Using PBE in GPAW 26.7.0, we search for the pressure that brings the volume per atom of Y (hcp) to 32.10 Å³, accepting any result within 0.10 Å³. The setup allows runs at 0, 1, 2 and 4 GPa only, and nothing in between.

At 0 GPa, the starting point, the result is 32.80 Å³. Our current value was too high. Physics helps here: pressure lowers the volume per atom. That fixes the side of the next setting, 1 GPa, and the run there gave 32.04 Å³. The value is within the tolerance, and we stopped the search at this point, after two runs in total.